## Searching crystals that contain germanium for a given minimum direct gap

This section looks for one among 15 crystals that contain germanium with a minimum direct gap of 2.460 eV, within 0.100 eV. Candidates are calculated one at a time with HSE06 in VASP. The following table collects known values. It lists the mean nearest-neighbour distance of each candidate, as found in earlier calculations.

| candidate | structure | mean nearest-neighbour distance (Å) |
|---|---|---|
| SiGe | P-6m2 | 2.39 |
| MgGe2SeS2 | I4/mmm | 2.68 |
| Ge3PbTe4 | R3m | 2.85 |
| Ge2TeSe | R3m | 2.73 |
| SiGe | zinc blende | 2.40 |
| Si7Ge | Pmm2 | 2.36 |
| GeSe2 | P4_12_12 | 2.35 |
| GeSiO3 | cubic perovskite | 1.93 |
| Ge4Te3Se | Cm | 2.71 |
| MgGeAs2 | I-42d | 2.48 |
| ZnGeN2 | R-3m | 2.07 |
| CaCu2GeSe2S2 | C2 | 2.35 |
| BaGeF6 | R-3m | 1.93 |
| CdCu2GeSe2S2 | C2 | 2.34 |
| SiGe | P-3m1 | 2.38 |

Earlier work on crystals that contain germanium gives a rule. A larger mean nearest-neighbour distance mostly means a smaller minimum direct gap. The search follows this rule. Si7Ge is the first candidate. Its minimum direct gap is 1.286 eV. This falls short of the target. The next crystal, CdCu2GeSe2S2, has a smaller mean nearest-neighbour distance of 2.34 Å. Its result is 1.298 eV. This is too low. So the next candidate should have a smaller mean nearest-neighbour distance. It is GeSiO3, with a mean nearest-neighbour distance of 1.93 Å. It gives 3.514 eV. On a straight line through the last two points, the target lies at a mean nearest-neighbour distance of about 2.13 Å. ZnGeN2, with 2.07 Å, is nearest among those left. Its result is 2.456 eV. This crystal fits. Four runs were made in all.